At what strain along [010] under uniaxial stress does IrWO5 (Amm2) reach a transverse strain of 0.19 %, to within 0.04 %? I run PET-MAD-S 1.6 calculations in UPET 0.3.1 to answer that. Keep in mind that the setup allows -2, -1, +1 and +2 % and nothing else.

At -2 %, the first run comes out at 0.40 %. The value so far is too high. Since a crystal that is stretched in one direction usually shrinks across it, I move to -1 %, which gives 0.19 %. This meets the target 0.19 % within the tolerance, so no further runs are needed.